## Which of the crystals of space group R3m has the wanted volume per atom?

Among 10 crystals of space group R3m, one with a volume per atom of 9.84 Å³, within 0.60 Å³, is wanted. The calculations are done with PBE in VASP, candidate by candidate.

The table below lists the mean atomic mass of each candidate, which is already known.

| candidate | mean atomic mass (u) |
|---|---|
| Ti4C3 | 32.5 |
| CdZnS2 | 60.5 |
| TiBrF3 | 37.0 |
| Zn2SnN2 | 55.5 |
| GaP | 50.3 |
| AgSn2SeI3 | 115.0 |
| AlN | 20.5 |
| TaCl3F | 61.3 |
| Be3Te2Se | 60.2 |
| GeSe5 | 77.9 |

In earlier results for crystals of space group R3m, the mean atomic mass and the volume per atom mostly rise together, so a higher mean atomic mass points to a larger volume per atom. This guides the choice.

The first candidate is AgSn2SeI3, with a volume per atom of 53.69 Å³.

That is too high. Moving to a lower mean atomic mass, we take AlN, whose mean atomic mass is 20.5 u. Its result is 10.23 Å³.

The search ends here, as this crystal matches what we were looking for.